The question for Ga2Se3 (Cc) is this: at which strain along [001] under uniaxial stress does its density come to 5.018 g/cm³, within 0.005 g/cm³? Calculations with r2SCAN in VASP will tell us. Here the choice is limited: a run can be performed at -2, -1, 0, +1 and +2 %, and at no other setting.

The first run, at 0 %, gives 4.970 g/cm³. So far the result is too low. Physics tells us that stretching a crystal usually lowers its density, and following that hint we move to -1 %, where the value comes out at 4.995 g/cm³. The straight line through the two most recent runs crosses the target at about -1.9 %. Taking the closest available setting, -2 %, we find 5.020 g/cm³. At -2 % we have 5.020 g/cm³, close enough to 5.018 g/cm³, and the search is complete after three runs.